At which biaxial strain in the (110) plane does Pt3Sn (Cu3Au type) attain a mean nearest-neighbour distance of 2.83 Å, to within 0.01 Å? This was determined from PBEsol calculations performed with the unnamed plane-wave code. Calculations are available only at the following settings: -2.25, -1.5, -0.75 and 0 %.

We began at -1.5 %, which yields 2.79 Å. It is known that stretching a crystal usually moves its atoms apart. As the value so far was too low, the search moved to -0.75 %, where the result was 2.81 Å. From a linear estimate based on the last two runs, the target should be reached near 0.00 %. The run at 0 %, the nearest available setting, gives 2.83 Å. This lies within the tolerance of the target value, and the search therefore stops here.